At what biaxial strain in the (11-20) plane is the mean nearest-neighbour distance of GePb (wurtzite) 2.7519 Å, to within 0.0010 Å? We find out with r2SCAN calculations in VASP. Runs are possible only at -0.75, 0, +0.75 and +1.5 %.

Starting at +0.75 %, the calculation returns 2.7454 Å. With the value too low, the search turns to +1.5 %, because stretching a crystal usually moves its atoms apart. The run gives 2.7519 Å. The result is close enough to the target of 2.7519 Å. The search stops here.